At which biaxial strain in the (001) plane does the in-plane stress of AgHgAsS3 (Cc) reach 0.66 GPa, within 0.07 GPa? You answer this with PBE calculations in GPAW 26.7.0. You can run the calculation only at -1, -0.5, +0.5 and +1 %.

Run one uses −0.5 % and returns −0.35 GPa.

The current value is too low. From physics we know that more stretching needs more tensile stress, so +1 % is the sensible next choice. It yields 0.71 GPa.

With this result the search is complete.